This section finds the biaxial strain in the (0001) plane that gives GaIn3O6 (R3) a band gap of 2.439 eV, within 0.020 eV. All runs used HSEsol as implemented in the unnamed code. We took the structures from earlier relaxations with PBE. Only -1.2, 0, +1.2 and +2.4 % are available as settings for the runs.

At 0 %, the result is 2.596 eV.

This is too high. To find the direction, we made a second run at +2.4 %, which gives 2.267 eV.

A straight line through the last two runs reaches the target at about +1.1 %. The nearest available setting is +1.2 %, which gives 2.443 eV.

This meets the target within the tolerance. The search required three runs.